Which of 12 films that contain magnesium has an ionisation energy of 3.99 eV, within 0.10 eV? The ionisation energy is calculated with PBE in VASP 6.6.1, one candidate at a time. The table lists the mean nearest-neighbour distance of each candidate, taken from earlier calculations.

| candidate | crystal structure | film | mean nearest-neighbour distance (Å) |
|---|---|---|---|
| Mg2As2O7(110) | C2/m | 15.5 Å | 1.7732 |
| MgZn3Te2S2(11-20) | P3m1 | 6.3 Å | 2.4389 |
| Mg4Te3Se(010) | Cm | 11.3 Å | 2.6748 |
| Mg3Zn2O5(001) | Immm | 15.1 Å | 2.0932 |
| Mg2PCl(11-20) | P3m1 | 4.0 Å | 2.4680 |
| MgCdS2(11-20) | P3m1 | 4.1 Å | 2.4088 |
| Mg2ZnHgTe4(11-20) | R3m | 9.1 Å | 2.7302 |
| CaMg2Bi2(0001) | P-3m1 | 22.8 Å | 2.9985 |
| MgZnSeS(11-20) | P3m1 | 12.1 Å | 2.4019 |
| CaMg2Sb2(0001) | P-3m1 | 15.2 Å | 2.9110 |
| Mg5CdO6(100) | C2/m | 13.9 Å | 2.0947 |
| Mg2SO(110) | P4/mmm | 14.6 Å | 2.2081 |

Earlier results for films that contain magnesium show that those with a larger mean nearest-neighbour distance mostly have a lower ionisation energy. This guides the choice.

MgZnSeS(11-20) is calculated first and gives an ionisation energy of 6.04 eV.

The value lies above the target. Next comes CaMg2Bi2(0001), which has a larger mean nearest-neighbour distance, namely 2.9985 Å, and gives 3.75 eV.

A straight line through the last two results puts the target at a mean nearest-neighbour distance of about 2.9360 Å. Of the remaining candidates, CaMg2Sb2(0001) is nearest, with 2.9110 Å. It gives 3.93 eV.

This crystal fulfils the condition. The search ends after three runs.